I want the biaxial strain in the (001) plane at which TaAlSiGeO8 (I-4m2) has a mean nearest-neighbour distance of 1.7272 Å, to within 0.0005 Å. To find it, I run r2SCAN calculations in VASP. Runs are only possible at -0.5, 0, +0.5 and +1 %.

At +1 % I obtain 1.7332 Å. The result is too high. I know that stretching a crystal usually moves its atoms apart, so the next setting is 0 %. It gives 1.7270 Å. This is within the tolerance, so the search ends here after two runs.